For Be2Ge (antifluorite) we search for the biaxial strain in the (110) plane that gives a maximum zone-centre phonon frequency without LO shift of 397.40 cm⁻¹ within 1.00 cm⁻¹. Each run is a MACE-MPA-0 calculation in MACE. Runs are possible only at 0, +0.75, +1.5 and +2.25 %.

Starting point: 0 %, which gives 404.73 cm⁻¹. With the first run at an end of the range and its value too high, there is just one side left to search. Next in line is +0.75 %, giving 396.88 cm⁻¹. That meets the target of 397.40 cm⁻¹ within the tolerance, so no further runs are needed. By interpolation between the runs, 397.40 cm⁻¹ exactly corresponds to about +0.700 %.